The task is to find which of 10 point defects in crystals that contain titanium has a change in volume per atom of 3.5 %, within 0.1 %. For this, the change in volume per atom of one candidate after another is calculated with rev-vdW-DF2, using VASP 6.6.1. For each candidate, the distance to the site's neighbours has been calculated before. The values are as follows.

| candidate | crystal structure | defect | mean distance to neighbours (Å) |
|---|---|---|---|
| TiMoTe4 | P-6m2 | In-doped, cell of 24 atoms | 2.96 |
| TiWTe2Se2 | P-6m2 | I-doped, cell of 24 atoms | 2.75 |
| ZrTiTeSe3 | Pm | Hf-doped, cell of 24 atoms | 2.70 |
| TiTe2 | CdI2 type | Nb-doped, cell of 27 atoms | 2.80 |
| TiWMoS6 | P3m1 | 4.17% As | 2.55 |
| HfTiS4 | P3m1 | V-doped, cell of 24 atoms | 2.41 |
| Ti2TeSe2S | P3m1 | Sb-doped, cell of 24 atoms | 2.92 |
| Ti2TeSe3 | P3m1 | As-doped, cell of 24 atoms | 2.52 |
| HfTiSe4 | P-3m1 | 6.25% Cl | 2.63 |
| TiMoTe3Se | P3m1 | P-doped, cell of 24 atoms | 2.40 |

Earlier results for point defects in crystals that contain titanium show that those with a larger distance to the site's neighbours mostly have a larger change in volume per atom. This is used to guide the choice of the next candidate.

The search is started with TiWMoS6 with 4.17% As. Its change in volume per atom comes out as -0.4 %. A larger distance to the site's neighbours should bring the value up, so In-doped TiMoTe4 is chosen, with 2.96 Å. Its result is 3.6 %. Since the result is close enough to the target, 3.5 %, this crystal is taken as the answer.